The question is which share of Sn replaced by Pb brings the volume per atom of CoSn2 (I4/mcm) to 20.37 Å³, within 0.10 Å³. Calculations with HSE06 in the unnamed code answer it. Runs are possible only at 0, 25, 50, 75 and 100 %.

Run one is at 25 %. It gives 18.31 Å³.

The value falls short of the target. One run cannot show which way to go. A second run at 50 % gives 18.98 Å³.

Right direction, too small a step. The next setting is 75 %. It yields 19.68 Å³.

A straight line through the last two results points to roughly 100 %. The next run uses 100 %, the nearest setting. It yields 20.32 Å³.

The result lies within the tolerance. No further runs are needed.